The aim was to find the biaxial strain in the (001) plane at which the density of Co2CuAg (P2/m) reached 9.11 g/cm³, within 0.01 g/cm³. This was done with PET-OMat-S calculations in UPET 0.3.1. Only the settings 0, +0.75, +1.5 and +2.25 % were available for the runs.

Starting at 0 %, the first result was 9.29 g/cm³. Because stretching a crystal usually lowers its density, and the value obtained so far was too high, the appropriate next setting was +1.5 %. It gave 9.11 g/cm³. The result lay within the tolerance of the target, so the search for 9.11 g/cm³ was complete after two runs.